For NbPt6Mo (P-6m2), the strain along [0001] under uniaxial stress is sought at which its density comes to 18.644 g/cm³, within 0.020 g/cm³, by means of PBEsol calculations performed with GPAW. Calculations are available only at -2, -1, 0, +1 and +2 %, so the answer can be given only in terms of these settings.

Starting at 0 %, the first run returns 18.576 g/cm³. The value obtained so far is too low, and since stretching a crystal usually lowers its density, the next run was placed at -1 %, which gave 18.655 g/cm³.

With this value inside the tolerance, the search is complete, having taken two runs in total. If one interpolates between the runs, exactly 18.644 g/cm³ is expected at about -0.86 %.